For BaTiO3 (P4mm), at which biaxial strain in the (001) plane does the volume per atom come to 13.39 Å³ within 0.01 Å³? This is settled by PBE calculations in SIESTA 5.4.2. Only -1, 0, +1 and +2 % are on offer as run settings.

First run at 0 %: 13.41 Å³. Because stretching a crystal usually gives it more volume, and the current value is too high, -1 % is the setting to try next. It gives 13.36 Å³. Neither -1 % nor 0 % is close enough, although 13.39 Å³ lies between their results and no setting exists in between. The nearer of the two is 0 %, at 13.41 Å³. A linear estimate gives roughly -0.4 % for the target.